At which biaxial strain in the (100) plane does IrWO4 (Cmmm) have a mean nearest-neighbour distance of 1.9598 Å? We accept a deviation of 0.0010 Å. The calculations use LDA in SIESTA 5.4.2. The available settings are -1, -0.5, 0, +0.5 and +1 %. No other values can be used.

We start at 0 %. The result is 1.9498 Å. With +1 % we get 1.9601 Å. We chose this setting because the last value was too low and stretching a crystal usually moves its atoms apart. We are close enough to 1.9598 Å now, so we stop. In total we made two runs. If we interpolate between the runs, we get exactly 1.9598 Å at about +0.971 %.